Among 8 crystals that contain silicon, a crystal with a minimum direct gap of 1.293 eV (tolerance 0.200 eV) is sought. Each candidate is calculated separately with r2SCAN in VASP. Prior to these calculations, all structures were relaxed with LDA. The following table gives the mean atomic mass of every candidate, which is available in advance.

```
candidate  structure  mean atomic mass (u)
Si2SnO6         C222                    30
SiSn3S8         R-3m                    53
SiTe2O6       P2_1/c                    42
SnSiO4          Cmmm                    35
SiGe            R-3m                    50
MgZnSi2O6         R3                    24
Ba3Si2      P4_32_12                    94
Y2HfSiO7          Cm                    45
```

The choice is guided by earlier results for crystals that contain silicon: in these, the minimum direct gap is mostly smaller where the mean atomic mass is higher. The first candidate is Si2SnO6. Its minimum direct gap is 4.072 eV. To lower the result, SiSn3S8 is chosen, whose mean atomic mass is higher (53 u). Its value is 1.296 eV. This is the crystal that was looked for. No further candidates are examined.